Target mean nearest-neighbour distance within crystals that contain silver

Goal: find which of 10 crystals that contain silver has a mean nearest-neighbour distance of 2.325 Å, within 0.020 Å. The mean nearest-neighbour distance is calculated for one candidate at a time with PBEsol in VASP.

The mean atomic mass is already known for every candidate and is listed below.

| candidate | structure | mean atomic mass (u) |
|---|---|---|
| Ag2Au3Pd4Sn3 | P-3m1 | 132.4 |
| AgBiTe2 | R3m | 143.0 |
| Mg3Cu2Ag3 | C222 | 65.5 |
| AlCu2Ag2 | I4mm | 74.0 |
| CuAg2Sn | P3m1 | 99.5 |
| AgNbO3 | cubic perovskite | 49.8 |
| CrAgTe2 | R3m | 103.8 |
| KAg2PS4 | I-42m | 51.8 |
| GaAg2BiO4 | P-3m1 | 69.8 |
| Na6AgAuO2 | Fm-3m | 47.5 |

Guide for the choice: in earlier results for crystals that contain silver, mean atomic mass and mean nearest-neighbour distance mostly rise together, a higher mean atomic mass with a larger mean nearest-neighbour distance.

1. The search begins with Ag2Au3Pd4Sn3, whose mean nearest-neighbour distance is 2.753 Å.
2. Since the value is too high, AlCu2Ag2 is tried next for its lower mean atomic mass of 74.0 u. It gives 2.568 Å.
3. The value lies above the target. A lower mean atomic mass is called for, and AgNbO3, at 49.8 u, gives 2.137 Å.
4. Linear estimate from the last two results: a mean atomic mass of about 60.4 u. Next is Mg3Cu2Ag3 (65.5 u), the closest left, with 2.730 Å.
5. A linear estimate from the last two results points to a mean atomic mass near 54.8 u. The closest remaining candidate is KAg2PS4, at 51.8 u, which gives 2.313 Å.

That matches the target of 2.325 Å within the tolerance. Search done after five runs.